Screening crystals of space group I-4m2 that contain tellurium for a wanted density

Which of 14 crystals of space group I-4m2 that contain tellurium has a density of 7.292 g/cm³, within 0.100 g/cm³? To answer this, candidates are calculated one after another with PBEsol in GPAW. Each candidate's mean atomic mass is known in advance and is given in the following table.

```
candidate,mean atomic mass (u)
GeBi2Te2S2,115.70
MgScTe2I,90.27
Cd3Te2Se,111.90
SnSb2Te4,124.66
GaInGeTe4,109.65
In2GeTe2S2,88.80
GeSb2Te4,118.08
SnBi2Te4,149.58
Zn4HgTe5,110.01
MgCd2Te2S,89.40
ScPbBiTe4,138.79
GeBi2Te4,143.00
PbSb2Te4,137.30
Zn3Te2Se,88.39
```

The choice was guided by earlier results for crystals of space group I-4m2 that contain tellurium, among which those with a higher mean atomic mass mostly also have a higher density.

Starting with SnSb2Te4, the calculated density is 6.405 g/cm³. The value lies below the target. The next candidate, SnBi2Te4, has a higher mean atomic mass of 149.58 u and gives 7.302 g/cm³. The search stopped here, since this crystal gives the required value within the tolerance.